Here 12 crystals of space group I4/mmm that contain hydrogen are checked one at a time for a minimum optical phonon frequency of 203.4 cm⁻¹, to within 40.0 cm⁻¹, using PBEsol in VASP 6.6.1. For reference, the table below gives the bulk modulus of the candidates, taken from earlier calculations.

| candidate | bulk modulus (GPa) |
|---|---|
| K2CdH4 | 25 |
| K2CaH4 | 21 |
| K2PtH4 | 17 |
| K2MgH4 | 25 |
| Li2NiH4 | 35 |
| Mg3H2Cl4 | 26 |
| Cu2PdH2 | 161 |
| K2ZnH4 | 25 |
| ZrH2 | 141 |
| TiH2 | 151 |
| HfH2 | 158 |
| K2MgH2F2 | 34 |

In earlier results for crystals of space group I4/mmm that contain hydrogen, the minimum optical phonon frequency was mostly higher where the bulk modulus was higher. This helps decide which candidate to try.

Candidate one is Mg3H2Cl4, which gives 47.4 cm⁻¹. Since the result is too low, we turn to Li2NiH4, which has a higher bulk modulus (35 GPa). It gives 250.0 cm⁻¹. Drawing a straight line through the last two results, the target should lie near a bulk modulus of 33 GPa. The closest remaining candidate is K2MgH2F2 (34 GPa), which gave 108.5 cm⁻¹. The search stops here without a match. Going by the results so far and the rule behind the search, the crystal we want should have a bulk modulus between 34 GPa and 35 GPa, but none of the untried candidates falls in that range. The closest result was for Li2NiH4, at 250.0 cm⁻¹.